This section searches 9 crystals with the zinc-blende structure for a lattice parameter a of 6.66 Å, within 0.04 Å. Each candidate is calculated in turn with PBE in GPAW. The table below lists the known mean atomic mass of each candidate.

| candidate | mean atomic mass (u) |
|---|---|
| SnS | 75 |
| ZnTe | 96 |
| InBi | 162 |
| AgI | 117 |
| GaAs | 72 |
| VSi | 40 |
| TiAs | 61 |
| BN | 12 |
| CdSe | 96 |

Within crystals with the zinc-blende structure, the lattice parameter a is mostly larger where the mean atomic mass is higher. This rule from earlier results directs the search.

BN is calculated first. It gives 3.62 Å. This is below the target. The next crystal is InBi, whose mean atomic mass of 162 u is higher. It gives 6.83 Å. The value is above the target. The next candidate should have a lower mean atomic mass. AgI has 117 u, and it gives 6.64 Å. At 6.64 Å, AgI is within the tolerance. The search stops here.